This experiment searches 10 crystals with the hcp structure for a minimum optical phonon frequency of 132.3 cm⁻¹, with a tolerance of 3.0 cm⁻¹. The minimum optical phonon frequency of each candidate is obtained separately with PBE in VASP 6.6.1. The table below lists the bulk modulus of each candidate, taken from earlier calculations.

| candidate | bulk modulus (GPa) |
|---|---|
| Os | 407.74 |
| Ti | 111.99 |
| Co | 214.78 |
| Li | 14.03 |
| Ru | 315.04 |
| In | 34.22 |
| Sc | 54.28 |
| Zr | 93.74 |
| Hf | 108.31 |
| Ir | 346.90 |

For crystals with the hcp structure, previous results show that the minimum optical phonon frequency is mostly higher where the bulk modulus is higher. The next candidate is chosen with this in mind.

The calculation of Li, as first candidate, yields 108.4 cm⁻¹. Since the value lies below the target, Zr is chosen for its higher bulk modulus of 93.74 GPa. Its result is 76.2 cm⁻¹. Zr does not follow the working rule: its result lies further from the target. The bulk modulus cannot be the whole story, so the search proceeds. Since the value lies below the target, Ru is chosen for its higher bulk modulus of 315.04 GPa. Its result is 188.2 cm⁻¹. Joining the two latest results by a straight line places the target near a bulk modulus of 204.59 GPa. Co, with 214.78 GPa, is the nearest remaining candidate and yields 147.3 cm⁻¹. Above target. Next: Ti, lower bulk modulus (111.99 GPa). Result: 132.2 cm⁻¹. This crystal is therefore the one sought, and no further candidates are examined.